Finding the biaxial strain in the (111) plane that gives Cs3Rb (Fm-3m) a prescribed Fermi velocity

For Cs3Rb (Fm-3m), the Fermi velocity depends on the biaxial strain in the (111) plane. The aim is to find the setting that gives 4.766 ×10⁵ m/s within a tolerance of 0.008 ×10⁵ m/s, and r2SCAN calculations in GPAW are used for this. All structures used here had been relaxed beforehand, with PBEsol. The settings at which a calculation may be performed are restricted to -2, -1, 0, +1 and +2 %.

First, the calculation is carried out at −1 %. The result is 4.664 ×10⁵ m/s. A value below the target is obtained, and a second point is needed to see the trend. At −2 %, the result is 4.616 ×10⁵ m/s. Drawing a straight line through the two most recent results places the target at about +1.1 %. The calculation is carried out at +1 %, the setting closest to this, giving 4.738 ×10⁵ m/s. If the last two points are joined by a straight line, the target is met at roughly +1.7 %. At +2 %, the nearest setting that can be used, the result is 4.766 ×10⁵ m/s. The required value, 4.766 ×10⁵ m/s, is reproduced within the tolerance, and the search is concluded.